Target: a change in volume per atom of 2.044 % within 0.200 %, among 11 point defects in crystals that contain platinum. Each candidate was calculated individually with rev-vdW-DF2 using VASP.

The table below lists the distance to the site's neighbours of each candidate as known from earlier calculations.

\begin{tabular}{lrrr}
\hline
candidate & crystal structure & defect & mean distance to neighbours (Å) \\
\hline
PtS2 & CdI2 type & I-doped, cell of 27 atoms & 2.730 \\
PtTeSe & P3m1 & Sb-doped, cell of 27 atoms & 2.857 \\
TaPtSe4 & P-3m1 & I-doped, cell of 24 atoms & 2.751 \\
PtWTeS3 & P3m1 & Fe-doped, cell of 24 atoms & 2.514 \\
PtGeSb2Te5 & P3m1 & In-doped, cell of 36 atoms & 3.088 \\
VPtS4 & P-3m1 & Fe-doped, cell of 24 atoms & 2.269 \\
Pt5Se7S3 & P3m1 & As-doped, cell of 45 atoms & 2.499 \\
ZrPtSe3S & P3m1 & I-doped, cell of 24 atoms & 2.730 \\
Pt2TeSeS2 & P3m1 & 25\% Ga & 2.689 \\
HfPt2SnSe8 & P2/m & Ga-doped, cell of 24 atoms & 2.651 \\
Pt4Se5S3 & P3m1 & Nb-doped, cell of 36 atoms & 2.631 \\
\hline
\end{tabular}

The choice of candidates relied on earlier results for point defects in crystals that contain platinum, in which the change in volume per atom is mostly larger where the distance to the site's neighbours is larger. For I-doped PtS2, the first candidate, the calculated change in volume per atom is 5.503 %. The value lies above the target. As-doped Pt5Se7S3, whose distance to the site's neighbours is smaller at 2.499 Å, was calculated next and gives -0.744 %. Connecting the last two results by a straight line gives a distance to the site's neighbours of about 2.602 Å for the target. The next candidate, Nb-doped Pt4Se5S3 (2.631 Å), gives 2.032 %. With this result within the tolerance, the search is complete. It required three runs.